# Finding the pressure that gives TaNb2AsO10 (Pm) the wanted lattice parameter a

Using VASP 6.6.1 with r2SCAN, I searched for the pressure at which the lattice parameter a of TaNb2AsO10 (Pm) comes to 3.8005 Å, within 0.0060 Å. The settings we could run are 0, 4, 8, 12 and 16 GPa. Nothing in between was computed.

Starting at 0 GPa gives 3.9091 Å.

The value so far is too high. Since pressure usually shortens the lattice parameters, the next run goes to 8 GPa, which gives 3.8301 Å.

A linear estimate gives about 11.0 GPa. The closest available setting is 12 GPa, with 3.8035 Å.

Good enough. The search ends here, after three runs in total.